# The density of crystals of space group R-3m: selection of a crystal with the wanted value

The search covers 12 crystals of space group R-3m, with a target density of 3.48 g/cm³ and a tolerance of 0.30 g/cm³. Calculations are made with revTPSS in VASP, one candidate at a time.

Known values of the mean atomic mass for all candidates are as follows.

```
candidate   mean atomic mass (u)
NaHF2                      15.50
HfSiO4                     45.10
Sb                        121.76
ZrCdN2                     57.91
SiSn                       73.40
CdSiN2                     42.13
PtIr                      193.65
TlBi                      206.68
Mo3Sb2                    106.27
SiGe                       50.36
Tl2CdSe2O6                 70.46
NaBiS2                     74.02
```

Earlier results for crystals of space group R-3m show that those with a higher mean atomic mass mostly have a higher density. This is used to guide the choice of candidates. First, Sb is calculated. Its density is 6.69 g/cm³. Too high. A lower mean atomic mass is chosen next, that of NaBiS2 (74.02 u), which yields 5.14 g/cm³. A straight line through the last two points meets the target at a mean atomic mass of about 22.89 u. The nearest remaining crystal is NaHF2 (15.50 u), which gives 2.13 g/cm³. The linear estimate based on the last two results is a mean atomic mass of 41.75 u. CdSiN2, with 42.13 u, is the closest candidate left, and 4.52 g/cm³ is obtained. The search was ended without a match. From the results obtained and the rule applied in the search, the wanted crystal is expected to have a mean atomic mass between 15.50 u and 42.13 u, but none of the untried candidates falls in this range. The closest value was found for CdSiN2, at 4.52 g/cm³.